Question: which of 11 crystals of space group P4/mmm has a net spin moment per atom of 0.41 μB, within 0.06 μB? The net spin moment per atom is calculated with PBE in Quantum ESPRESSO, one candidate at a time.

Values of the density of states near the Fermi level from earlier calculations are given for each candidate in the table below.

| candidate | DOS within 0.2 eV of the Fermi level (states/eV per atom) |
|---|---|
| Co2NiIr | 1.482 |
| MnNi6Pd | 1.323 |
| La2VMnO6 | 0.423 |
| Sr2Fe2O5 | 0.315 |
| Ba2NbFeO6 | 0.233 |
| MnFe3Co2 | 0.773 |
| La2AlRuO6 | 0.280 |
| Fe2Co2N | 0.891 |
| La2AlCoO6 | 0.343 |
| Mn2GaCoN | 0.846 |
| ScTi2AlO6 | 0.582 |

In earlier results for crystals of space group P4/mmm, density of states near the Fermi level and net spin moment per atom mostly rise together, with a higher density of states near the Fermi level corresponding to a larger net spin moment per atom. Candidates are chosen accordingly. First, MnFe3Co2 is calculated, giving 2.09 μB. The result is too high. Ba2NbFeO6, with a lower density of states near the Fermi level of 0.233 states/eV per atom, follows and gives 0.43 μB. This crystal satisfies the tolerance for the target value 0.41 μB, which ends the search after two runs.